# Finding the strain along [0001] under uniaxial stress that gives Al4C3 (R-3m) a target density

Which strain along [0001] under uniaxial stress brings the density of Al4C3 (R-3m) to 2.95 g/cm³, give or take 0.01 g/cm³? The answer comes from PBE calculations in ABINIT. No values are stored for settings other than -2, -1, 0, +1 and +2 %.

The search opens with a run at 0 %, which gives 2.93 g/cm³.

It is known that stretching a crystal usually lowers its density. With the current value too low, the next setting is −2 %, and it gives 2.97 g/cm³.

Drawing a straight line through the last two results puts the target near −1.0 %. The closest setting on offer, −1 %, gives 2.95 g/cm³.

This is within the tolerance, so the search ends here.